Question: at which share of Ga replaced by Al does the volume per atom of Ga2O3 (R-3c) reach 9.6 Å³, within 0.1 Å³? Calculations with PET-MAD-S 1.6 in UPET 0.3.1 answer it. Settings are limited to 0, 25, 50, 75 and 100 %.

First run at 75 %: 8.8 Å³. This is below the target. With a single run the direction is unclear, so 50 % is tried next: 9.1 Å³.

From the last two runs, a straight line points to about 8 %. Running at the nearest setting, 0 %, gives 9.7 Å³. With this result inside the tolerance, the search is complete.